### Finding the share of Te replaced by Se at which Te (P3_121) reaches a given density

Our task is to locate the share of Te replaced by Se that brings the density of Te (P3_121) to 6.618 g/cm³, within 0.050 g/cm³, by means of PBEsol calculations in VASP. The admissible settings for a run are 0, 16.7, 66.7, 83.3 and 100 %. No other values can be treated.

At 16.7 %, the initial run gives 6.487 g/cm³. The result lies below the target. To learn in which direction to move, we make a second run at 83.3 % and obtain 5.708 g/cm³.

Drawing a straight line through the two most recent points, we expect the target at roughly 6 %. The closest setting we can use is 0 %. It gives 6.622 g/cm³. The result therefore meets the target within the tolerance. In total, three runs were needed.

We now collect the runs described above in a single table, keeping the order in which they were made.

| share replaced (%) | density (g/cm³) |
|---|---|
| 16.7 | 6.487 |
| 83.3 | 5.708 |
| 0 | 6.622 |